### Target change in volume per atom of TaC (rock salt) by varying the pressure

Question: which pressure gives TaC (rock salt) a change in volume per atom of -0.592 %, to within 0.080 %? Runs with SIESTA at the LDA level settle it. The calculations are limited to 2, 4, 6 and 8 GPa.

First result: -1.103 %, at 4 GPa. The value is too low. With only one point, the direction is unclear, so we try 8 GPa, which gives -2.105 %. From a straight line through the last two runs, the estimate is 2.0 GPa. The run at 2 GPa, nearest to it, gives -0.558 %. The target, -0.592 %, is met within tolerance, and the search ends.